The target is a band gap of 1.24 eV ± 0.20 eV. Among 11 crystals that contain germanium, candidates are calculated one by one using HSE06 (unnamed code). Structural relaxation was performed with PBE before the property calculations. The following table lists the known mean atomic mass of each candidate.

\begin{tabular}{lr}
\hline
candidate & mean atomic mass (u) \\
\hline
Si3Ge3N8 (P-6) & 29.59 \\
GeO2 (rutile) & 34.88 \\
MgTiGeSnO6 (R3) & 35.95 \\
RuGe (CsCl type) & 86.85 \\
Ge3N4 (Fd-3m) & 39.13 \\
Ge3Sn3N8 (R-3m) & 49.01 \\
Ti3GeO8 (C2) & 28.69 \\
Ca2MgGe2Pb (P-4m2) & 76.15 \\
MoGeH2O6 (R-3) & 26.66 \\
GeC (R-3m) & 42.32 \\
Ge3P4 (Fd-3m) & 48.83 \\
\hline
\end{tabular}

Among crystals that contain germanium, previous calculations indicate that those with a higher mean atomic mass mostly have a smaller band gap, which is used to select the next candidate. The first candidate, Ti3GeO8, gives a band gap of 5.10 eV. The next candidate, Ca2MgGe2Pb, has a higher mean atomic mass of 76.15 u, chosen because the last result was too high. Its result is 0.00 eV. The result is too low. Next is a crystal with a lower mean atomic mass: Ge3Sn3N8, with 49.01 u. It gives 1.40 eV. The crystal therefore matches the target of 1.24 eV within tolerance, after three runs.